## Matching a required electron affinity within a set of films with (11-20) faces

Using GPAW 26.7.0 with local orbitals at the PBEsol level, I search 10 films with (11-20) faces for an electron affinity of 4.001 eV, with a tolerance of 0.050 eV, calculating one candidate at a time. Before these calculations, I relaxed the crystal structures with a different method, PBE. From earlier calculations, I have the following values of band gap for the candidates.

```
candidate            crystal structure                    film  band gap (eV)
Al2SbAs(11-20)                    P3m1                   4.2 Å           1.70
Sc2Al5Ga3N10(11-20)                  –  8 Å, Sc at the surface           2.30
Pb3TeSeS(11-20)                   P3m1                   4.4 Å           1.56
GeSn3C2(11-20)                    P3m1                   3.8 Å           0.55
TlBiSe2(11-20)                    R-3m                   4.3 Å           1.65
InN(11-20)                    wurtzite                   5.4 Å           0.35
MgCd2Te2Se(11-20)                 P3m1                   4.5 Å           2.33
Al5Ga3B2N10(11-20)                   –   8 Å, B at the surface           2.11
SrZn2Sb2(11-20)                  P-3m1                   9.1 Å           0.75
MnCdS2(11-20)                      R3m                   8.2 Å           0.54
```

For films with (11-20) faces, earlier results indicate that the electron affinity is mostly smaller where the band gap is larger. This guides my choice.

A first calculation for MnCdS2(11-20) yields 4.347 eV.

The value lies above the target, so I select SrZn2Sb2(11-20), with a larger band gap of 0.75 eV. I find 3.115 eV.

A straight line through the last two results puts the target at a band gap of about 0.60 eV. Of the remaining candidates, GeSn3C2(11-20) (0.55 eV) comes closest and gives 4.149 eV.

I conclude the search after three runs without finding the wanted crystal. The search rule, together with the computed values, places the required band gap between 0.55 eV and 0.75 eV, and none of the candidates not yet tried lies there. Of all results, the value for GeSn3C2(11-20), 4.149 eV, came closest.